Finding the biaxial strain in the (11-20) plane that gives AlN (wurtzite) its wanted isotopically pure lattice thermal conductivity at 300 K

For AlN (wurtzite), we search for the biaxial strain in the (11-20) plane that brings the isotopically pure lattice thermal conductivity at 300 K to 353.6 W/(m K), within 2.0 W/(m K). Each run uses r2SCAN in VASP. Only the settings -2.25, -1.5, -0.75 and 0 % are available for a run, and the search stays within them.

At 0 %, the first calculation yields 331.9 W/(m K). The search starts at the end of the available range, but the value there is too low. As a result, every remaining candidate lies on one side, and -0.75 % comes next. It yields 353.8 W/(m K). That is close enough to the target of 353.6 W/(m K), and the search ends here.